### Strain along [100] under uniaxial stress as a control on the uniaxial stress of HfNb3O8 (Pmmm)

The target is a uniaxial stress of -2.5 GPa for HfNb3O8 (Pmmm), within 0.5 GPa. We calculate with PBEsol in VASP 6.6.1 to locate the strain along [100] under uniaxial stress that gives it. Runs are available at -2, -1, +1 and +2 % and at no other setting.

A first calculation at +1 % gives 2.4 GPa. It is known that more stretching needs more tensile stress. As the present result is too high, the search continues with -1 % and finds -2.5 GPa. With this the search reaches -2.5 GPa within the tolerance and stops.